The question is at which pressure the lattice parameter a of HfV4C3 (P6_3/mmc) reaches 2.8968 Å, within 0.0010 Å. We answer it with PBEsol calculations in VASP. Runs exist for 0, 2.5, 5 and 7.5 GPa. Those are the only settings we can pick from.

We start at 7.5 GPa and get 2.8877 Å.

The value so far is too low. We know that pressure usually shortens the lattice parameters, so the next setting should lie on the side that corrects this. That points to 5 GPa, which gives 2.8967 Å.

That is within the tolerance, so the search ends here, after two runs.